## Thickness of a film with (0001) faces as a control parameter for the minimum direct gap of BeF2 (P3_121)

For BeF2 (P3_121), the thickness of a film with (0001) faces is sought at which the minimum direct gap comes to 6.664 eV, with a tolerance of 0.020 eV. Each run is an LDA calculation in GPAW 26.7.0. All calculations start from structures relaxed beforehand with r2SCAN. Calculations are available only at 5.3, 7, 8.8 and 10.6 Å.

The search starts at 5.3 Å, where the result is 7.039 eV. A value that is too high at the extreme setting of the range leaves only one direction open. The search continued with 8.8 Å and obtained 6.668 eV. The result is close enough to 6.664 eV to lie within the tolerance, so the search stops here.